The share of Ta replaced by Nb at which the band gap of Ta2O5 (Pbam) equals 2.773 eV within 0.020 eV is sought. Calculations are carried out with PBEsol in GPAW. Only the settings 0, 25, 50, 75 and 100 % are available for runs.

A first calculation at 100 % yields 2.502 eV. The first run was made at the extreme setting of the range, and the value obtained there was too low. Only settings on one side remain, so 75 % is run next. It gives 2.573 eV. A linear estimate places the target at about 5 %. Since 0 % is the nearest setting available, the next run is made there, with a result of 2.926 eV. A straight line through the last two runs reaches the target at about 33 %. The nearest available setting, 25 %, is used next and gives 2.775 eV. With this result inside the tolerance, the search is complete after four runs.